We want the share of Al replaced by Ga at which AlP (zinc blende) has a band gap of 1.977 eV, to within 0.010 eV. To find it we run G0W0@PBE in VASP at several settings. We did not relax the structures again here. They come from an earlier relaxation with r2SCAN. Runs are possible only at 0, 25, 50, 75 and 100 %.

Starting point: 50 %, which gives 2.099 eV. Above target. To learn which way the value moves, we run at 0 % as well and obtain 2.244 eV. A straight line through the last two runs reaches the target at about 92 %. The nearest setting we can use is 100 %, and it gives 1.984 eV. That meets the target of 1.977 eV within the tolerance, so no further runs are needed.

All runs from the steps above are gathered here in order of execution.

| share replaced (%) | band gap (eV) |
|---|---|
| 50 | 2.099 |
| 0 | 2.244 |
| 100 | 1.984 |